Which of 15 crystals of space group R-3m that contain antimony has a formation energy of 0.0849 eV/atom, within 0.0100 eV/atom? To answer this, PBE calculations in the unnamed plane-wave code were run for one candidate at a time.

Each candidate's volume per atom, as obtained in earlier calculations, is given in the following table.

```
candidate	volume per atom (Å³)
KSbS2	26.6
InCo4Ni2Sb	13.1
MgAg4Sb2	21.3
NaPt4Sb2	20.4
Li4GaBSb2	17.3
LiAg4Sb2	20.8
NaAu4Sb2	23.4
InFeCo4NiSb	13.3
B6Sb	10.4
MgGa2Sb2	26.9
GeSb2Se4	24.9
CdAg4Sb2	22.3
CaAg4Sb2	22.7
NaAg4Sb2	23.3
Ag4PbSb2	23.6
```

The search drew on earlier results for crystals of space group R-3m that contain antimony, in which a larger volume per atom mostly coincided with a lower formation energy.

1. The first candidate was CdAg4Sb2, with a calculated formation energy of 0.0690 eV/atom.
2. Below target, so the search moved to a smaller volume per atom: MgAg4Sb2 (21.3 Å³) gave -0.0352 eV/atom.
3. For MgAg4Sb2, the value went the wrong way despite the rule of thumb. The volume per atom alone did not decide the outcome, and the search went on. Since the value fell short of the target, Li4GaBSb2 was chosen for its smaller volume per atom of 17.3 Å³. Its result was 0.0042 eV/atom.
4. Since the value fell short of the target, InFeCo4NiSb was chosen for its smaller volume per atom of 13.3 Å³. Its result was 0.0790 eV/atom.

InFeCo4NiSb met the target with 0.0790 eV/atom, after four runs.